The task is to find the share of W replaced by Ta at which WN (WC type) has a density of states near the Fermi level of 0.52 states/eV per atom. A deviation of 0.02 states/eV per atom is allowed. Each run uses PBEsol in Quantum ESPRESSO. Settings in between cannot be run. The allowed settings are 0, 33.3, 66.7 and 100 %.

We begin with 33.3 %. This gives 0.44 states/eV per atom. The value falls short of the target. A second run is needed to see the trend. At 0 % we get 0.51 states/eV per atom. This result matches 0.52 states/eV per atom within the tolerance. So the search is complete.